Which of 13 crystals that contain gallium has a band gap of 3.760 eV, within 0.200 eV? I calculated the band gap with r2SCAN in VASP, one candidate at a time. The atomic positions and cells had been relaxed with PBE before I ran these calculations. For every candidate, the mean atomic mass is already known:

```
candidate            mean atomic mass (u)
Mn3Ga2Co6Sb (P-3m1)                 64.97
Al5GaAs2N4 (P3m1)                   34.21
Sr2NbGaO6 (Fm-3m)                   43.39
Sr3GaPO7 (P6_3mc)                   39.63
BaSrAl4Ga4 (C2/m)                   61.18
AlGaO3 (R3c)                        28.94
GaAl3N4 (Pm)                        25.84
LaGaPd2Sb (Pma2)                   108.65
AlGa2InAs4 (R3m)                    72.62
Ga2AsP (Pmn2_1)                     61.34
AlGaO3 (R-3c)                       28.94
GaB2Sb3 (P3m1)                      76.10
AlGaIn2As3P (P3m1)                  72.76
```

In earlier results for crystals that contain gallium, a higher mean atomic mass is mostly paired with a smaller band gap. I used that pattern to decide which candidate to try.

The first candidate is BaSrAl4Ga4, and its band gap comes out as 0.000 eV. That is too low, so next comes a crystal with a lower mean atomic mass: GaAl3N4, with 25.84 u. It gives 3.949 eV. That value is what I was looking for, so the search ends with this crystal.